**On the dependence of the lattice parameter a of CdO (rock salt) on pressure**

The aim is to find, by calculation with PBEsol in VASP 6.6.1, the pressure for which the lattice parameter a of CdO (rock salt) equals 4.67 Å within 0.01 Å. Calculations are available at 0, 4, 8 and 16 GPa and at no other settings.

At 16 GPa, the starting point, the result is 4.57 Å.
It is known that pressure usually shortens the lattice parameters. Given a value that is too low, the search turns to 8 GPa, where the result is 4.63 Å.
The linear estimate from the last two runs is about 2.7 GPa, and the nearest available setting, 4 GPa, yields 4.67 Å.
Since this falls within the tolerance, the search is complete.

For reference, the table below lists every run in the sequence in which it was made.

```
pressure (GPa)  a (Å)
16               4.57
8                4.63
4                4.67
```